Selecting among crystals of space group Pm by mean nearest-neighbour distance

This section looks for one among 8 crystals of space group Pm with a mean nearest-neighbour distance of 2.7790 Å, within 0.0100 Å. Candidates are calculated one at a time with r2SCAN+rVV10 in VASP 6.6.1. The table below lists the mean atomic mass of each candidate. These values are already known.

| candidate | mean atomic mass (u) |
|---|---|
| Al2Ga2In4Se5S3 | 71.48 |
| Pb4TeSeS2 | 137.44 |
| TiPt3Si4 | 93.18 |
| Sn4TeSeS2 | 93.19 |
| NiAu2PtSi4 | 95.01 |
| Ge4TeSeS2 | 70.15 |
| ZrHfSe2S2 | 81.96 |
| ZrMoTe2Se2 | 100.05 |

Among crystals of space group Pm, the mean atomic mass and the mean nearest-neighbour distance mostly rise together. So a higher mean atomic mass points to a larger mean nearest-neighbour distance. This guides the next choice.

The first candidate is NiAu2PtSi4. Its mean nearest-neighbour distance comes out as 2.3324 Å. Since this is too low, Pb4TeSeS2 is chosen next. Its mean atomic mass, 137.44 u, is higher. It gives 2.9327 Å. The value is too high. So the search moves to a lower mean atomic mass. The next candidate is ZrMoTe2Se2 (100.05 u), which gives 2.6642 Å. No crystal met the target. The search rule and the computed values together suggest a mean atomic mass of 100.05 u to 137.44 u. Every untried candidate lies outside this range. In total, three runs were made. The closest result was 2.6642 Å, obtained for ZrMoTe2Se2.